Using VASP 6.6.1 and r2SCAN, we look for the biaxial strain in the (10-10) plane at which the calculated strain normal to the plane of Hf (hcp) equals -0.503 %, allowing a deviation of 0.100 %. The calculations in this exercise can only be run at the following settings: -1.5, -0.75, +0.75 and +1.5 %.

At +1.5 %, where we start, the calculation gives -1.076 %.

Since the value is too low and a crystal that is stretched in a plane usually gets thinner across it, there is no need to test settings on the other side. The next run, at +0.75 %, produces -0.552 %.

The result is within the accepted tolerance, so we can stop.